### The density of NiPd2PtSi4 (Pm) as a function of biaxial strain in the (100) plane, with a search for a target value

I look for the biaxial strain in the (100) plane at which the density of NiPd2PtSi4 (Pm) comes to 8.08 g/cm³, within 0.01 g/cm³, using PBE in VASP 6.6.1. I can give results for 0, +0.8, +1.6 and +2.4 % only, since these are the settings at which runs are possible.

I start at 0 %, which gives 8.32 g/cm³. Because stretching a crystal usually lowers its density and the current value is too high, the next setting to try is +1.6 %. It gives 8.16 g/cm³.

A straight line through the last two runs reaches the target at about +2.40 %. The nearest available setting is +2.4 %, which gives 8.08 g/cm³. This result is within the tolerance, which ends the search after three runs.